The aim is to find the share of Ga replaced by In at which GaCuO2 (R-3m) has a density of 6.41 g/cm³ within 0.01 g/cm³, using PBEsol calculations in Quantum ESPRESSO. Runs are available only at 0, 33.3, 66.7 and 100 %.

A first calculation at 100 % yields 6.44 g/cm³.

The starting run, at the edge of the range, returned a value above the target. This leaves settings on a single side. The run with 66.7 % follows and yields 6.43 g/cm³.

From the last two runs, a straight line places the target at roughly 0 %, so the nearest available setting, 0 %, is run next and gives 6.29 g/cm³.

Between 0 % and 66.7 % lies the target, so 33.3 % is run and gives 6.38 g/cm³.

No setting meets the target. The neighbours 33.3 % and 66.7 % bracket 6.41 g/cm³ without either falling within the tolerance. 66.7 % comes closest, at 6.43 g/cm³, and linear interpolation places the target near 53 %.